Among 12 nitrogen-doped crystals that contain oxygen, which reaches a gap between filled and empty levels of 1.15 eV to within 0.03 eV? VASP calculations with PBEsol, one candidate at a time, will tell. Table: change in volume per atom of each candidate, from earlier calculations.

```
candidate,crystal structure,defect,change in volume (%)
HfO2,P4_2/nmc,"N-doped, cell of 24 atoms",0.7
AlGaO3,R32,"N-doped, cell of 40 atoms",0.5
YAgO2,P6_3/mmc,"N-doped, cell of 32 atoms",0.3
Na2Zn2O3,P4_32_12,"N-doped, cell of 28 atoms",0.5
MgZnO2,C2/m,"N-doped, cell of 32 atoms",0.3
GeO2,Pbcn,"N-doped, cell of 24 atoms",0.9
SrSnCO,P3m1,"N-doped, cell of 36 atoms",0.4
VPbO3,P4mm,"N-doped, cell of 30 atoms",-1.5
WO3,ReO3 type,"N-doped, cell of 32 atoms",0.6
MgZnCdO3,Cm,"N-doped, cell of 24 atoms",0.6
Nb4Ag2O11,R3c,"N-doped, cell of 34 atoms",0.7
SiO2,rutile,"N-doped, cell of 24 atoms",0.9
```

Earlier results for nitrogen-doped crystals that contain oxygen show that those with a larger change in volume per atom mostly have a larger gap between filled and empty levels. This guides the choice of candidates.

The first candidate is N-doped AlGaO3, with a gap between filled and empty levels of 0.72 eV. The value falls short of the target, so the next candidate has a larger change in volume per atom. N-doped GeO2, at 0.9 %, gives 1.16 eV. The crystal fits the target 1.15 eV. The search is finished.